Target volume per atom of Ni2AuPtSi2 (P3m1): scan over biaxial strain in the (0001) plane

The question was at which biaxial strain in the (0001) plane the volume per atom of Ni2AuPtSi2 (P3m1) would come to 13.394 Å³, with a tolerance of 0.004 Å³. Calculations with LDA in VASP 6.6.1 were used to answer it. Runs were limited to -1.5, -1, -0.5 and 0 %, and the answer was sought among these settings only.

A first run was made at 0 %. It gave 13.461 Å³. So far the value had been too high. It is established that stretching a crystal usually gives it more volume, so -0.5 % was chosen for the next run, and it gave 13.426 Å³.

A linear estimate from the last two runs put the target at about -0.96 %, so we ran at -1 %, the closest setting available. It gave 13.396 Å³. This met the requirement, and no further runs were made.